To find a crystal among 12 crystals that contain tantalum whose Debye temperature is 487 K, within 8 K, we run MACE-MPA-0 calculations in MACE 0.3.16 for one candidate at a time.

For each candidate the volume per atom is already known from earlier calculations. These values are collected below.

```
candidate    structure  volume per atom (Å³)
TaVCo6            Cmme                 11.76
ScTaO4            C2/m                 14.04
TaSnC2           P-4m2                 15.65
Ta2Nb3As5         C2/m                 18.59
HfTa2NbN4         P2/m                 11.14
TaAlO4        I4_1/amd                 10.96
YTaO4             P2_1                 12.30
Ta3Nb3Al4         Amm2                 17.10
Ta3NbGa4O16         C2                 11.02
LaTa2AlO8           Cm                 14.82
ScTaGa2           Pmmm                 17.25
TiTaWN3          P-62c                 10.46
```

Since earlier results for crystals that contain tantalum show that a larger volume per atom mostly goes with a lower Debye temperature, this trend serves as a guide in the search.

Starting with TaVCo6, we obtain 436 K. This is too low, so we turn to a crystal with a smaller volume per atom: TaAlO4, with 10.96 Å³. It gives 486 K. This is the crystal that was sought, so the search ends here.